Target: a mean nearest-neighbour distance of 2.495 Å for Nb2Se3S (single layer), with a tolerance of 0.001 Å. We vary the biaxial strain in its plane and calculate each case with GFN1-xTB in tblite 0.8.0. Any run has to use one of 0, +0.75, +1.5 and +2.25 %. Settings in between are not available.

At 0 % the result is 2.484 Å. The current value is too low, and stretching a crystal usually moves its atoms apart. So the next run uses +0.75 %. The result is 2.489 Å. Drawing a line through the last two points puts the target near +1.65 %. We take +1.5 %, the closest option, and get 2.495 Å. That is inside the tolerance. No further runs are needed.